# Determination of the biaxial strain in the (001) plane at which FeCo (Pmm2) attains a specified volume per atom

The aim is a volume per atom of 10.724 Å³ (tolerance 0.020 Å³) for FeCo (Pmm2), to be reached by adjusting the biaxial strain in the (001) plane. All runs are carried out with VASP at the PBEsol level. No settings other than -3, -2, -1 and 0 % are available for runs.

The first run, at −2 %, gives 10.593 Å³. So far the value is too low. It is known that stretching a crystal usually gives it more volume, and the search is therefore moved to 0 %, where 10.873 Å³ results. A linear estimate from the last two results places the target near −1.1 %. The closest setting available is −1 %, which yields 10.733 Å³. The result agrees with the target, 10.724 Å³, to within the tolerance. The search is therefore stopped.